**Search among crystals that contain hafnium for a specified effective electron mass**

A crystal with an effective electron mass of 1.534 mₑ, within a tolerance of 0.060 mₑ, is sought among 14 crystals that contain hafnium. Calculations are performed one crystal at a time, with GLLB-SC in GPAW 26.7.0. The geometries were taken from an earlier relaxation with r2SCAN. The minimum direct gap of each candidate is known from earlier calculations and is listed below.

```
candidate   structure  minimum direct gap (eV)
Zr2Hf2SeS7         Cm                      1.4
Hf2Pt2SeS7         Cm                      1.4
ZrHfSe4        P2_1/m                      1.5
RbScHf2O6        Amm2                      6.8
HfTi2SiO8          Pm                      3.8
ZrHfPb2O6         R3m                      5.3
ZrHf3O8         P-42m                      7.7
Sr2HfTiO6        Amm2                      5.2
ZrHfO4         I4_1/a                      7.5
Hf2CN4          P-3m1                      4.4
SrCaHf2O6       I-42m                      7.3
Hf2SnPbO6        Amm2                      4.2
HfSn3O8          Cmmm                      4.2
KHf2AsO6         Amm2                      6.2
```

In earlier results for crystals that contain hafnium, the minimum direct gap and the effective electron mass mostly rise together: a larger minimum direct gap goes with a larger effective electron mass. This trend is used in selecting the next candidate. The search begins with Hf2Pt2SeS7, giving 0.424 mₑ. As the last result is too low, Sr2HfTiO6, with a larger minimum direct gap (5.2 eV), was calculated next and gave 2.520 mₑ. A linear estimate from the last two points places the target near a minimum direct gap of 3.4 eV. The closest remaining candidate is HfTi2SiO8, at 3.8 eV, which yielded 1.532 mₑ. The value falls within the tolerance, so the search was stopped at this crystal.